We look for the share of Ge replaced by C that brings the lattice parameter c of Si4Ge3Sn (P3m1) to 12.1161 Å, allowing a deviation of 0.0800 Å. Each run uses GFN1-xTB in tblite. Only the settings 0, 33.3, 66.7, 83.3 and 100 % are available for the runs, so the answer has to be one of these.

A first run is made at 100 %, and it gives 11.7493 Å. Next comes 83.3 %, which gives 11.8436 Å. It is chosen because the first run, made at the extreme setting, gave a value that was too low, so only settings on the opposite side are left to try. A straight line through the last two runs reaches the target at about 35 %. The nearest available setting is 33.3 %, which gives 12.7284 Å. A linear estimate based on the last two runs gives about 68 %. Running at the nearest setting, 66.7 %, yields 12.1556 Å. The search is therefore complete after four runs, with the result within the tolerance.